## Crystals of space group P-3m1 that contain oxygen: screening by band gap

11 crystals of space group P-3m1 that contain oxygen. Looking for a band gap of 1.186 eV (within 0.200 eV). One calculation per candidate, TPSS in VASP. Before these runs, all structures were relaxed with PBEsol.

Mean atomic mass is already known for every candidate. Listed below.

| candidate | mean atomic mass (u) |
|---|---|
| ScAl2InO6 | 31 |
| Ce2TiO6 | 47 |
| K2BaMgP2O8 | 31 |
| La2SeO2 | 78 |
| BaLi2MgP2O8 | 26 |
| LaAl2BiO6 | 50 |
| Mg2SiO4 | 20 |
| Hf2NbO6 | 61 |
| LaYAl2O6 | 38 |
| BaNa2MgP2O8 | 28 |
| Mg2ZnO3 | 27 |

For crystals of space group P-3m1 that contain oxygen, a higher mean atomic mass mostly goes with a smaller band gap. That is from earlier results. We use it to pick the next candidate.

1. Started with Mg2ZnO3. Got 3.174 eV.
2. Over target, so higher mean atomic mass next. Candidate Ce2TiO6, mean atomic mass 47 u. Result: 1.170 eV.

This is the one. We stop here.